### Matching a wanted elastic constant C33 within crystals of space group P6_3/mmc

The goal is a crystal with an elastic constant C33 of 23 GPa. A deviation of up to 2 GPa is accepted. There are 10 crystals of space group P6_3/mmc to choose from. We calculate them one by one with PET-OMat-S+D3(BJ) in UPET 0.3.1. The following table lists the volume per atom of the candidates. All values come from earlier calculations.

| candidate | volume per atom (Å³) |
|---|---|
| SrReH9 | 8.839 |
| WSe2 | 19.995 |
| NaBeBi | 23.481 |
| CsHgSb | 40.244 |
| MoSe2 | 19.780 |
| InSe | 29.532 |
| CaReH9 | 7.970 |
| ScN | 13.288 |
| InTe | 35.430 |
| InS | 26.324 |

In earlier results for crystals of space group P6_3/mmc, the volume per atom and the elastic constant C33 mostly move in opposite directions. A larger volume per atom thus points to a lower elastic constant C33. This guides the choice.

For WSe2, the first candidate, the elastic constant C33 is 59 GPa. The value exceeds the target. A larger volume per atom is called for. NaBeBi has 23.481 Å³ and gives 57 GPa. Since the result is too high, InSe comes next. Its volume per atom of 29.532 Å³ is larger. The calculation gives 40 GPa. The last two results suggest, on a straight line, a volume per atom of about 35.583 Å³. So InTe comes next, with 35.430 Å³. It gives 41 GPa. This result goes the wrong way. By the rule of thumb, InTe should have come closer. Clearly the volume per atom is not the only factor. The search continues. Since the result is too high, CsHgSb comes next. Its volume per atom of 40.244 Å³ is larger. The calculation gives 24 GPa. This is the crystal that was looked for. The search took five runs.